**Screening crystals of space group P-6m2 for a given band gap**

A band gap of 0.863 eV, within 0.030 eV, is sought among 9 crystals of space group P-6m2. Candidates are calculated one after another with WC in FLEUR. The geometries come from an earlier relaxation with rev-vdW-DF2.

The mean atomic mass is already available for each candidate. It is shown in the table.

| candidate | mean atomic mass (u) |
|---|---|
| Mo2Te3Se | 109 |
| WMoSe4 | 99 |
| WMoP2I2 | 99 |
| TaWP2I2 | 113 |
| BN | 12 |
| WMoS4 | 68 |
| ReMoSe4 | 100 |
| MoSeS | 69 |
| WMoTe4 | 132 |

The search was guided by earlier results for crystals of space group P-6m2. In these, the band gap is mostly smaller where the mean atomic mass is higher. The first calculation, for ReMoSe4, gives 0.000 eV. The result is below the target. So the next candidate has a lower mean atomic mass: MoSeS, at 69 u. It gives 0.664 eV. The last two results define a straight line. It reaches the target near a mean atomic mass of 60 u. WMoS4, with 68 u, is closest. It yields 0.863 eV. The crystal meets the condition. The search took three runs.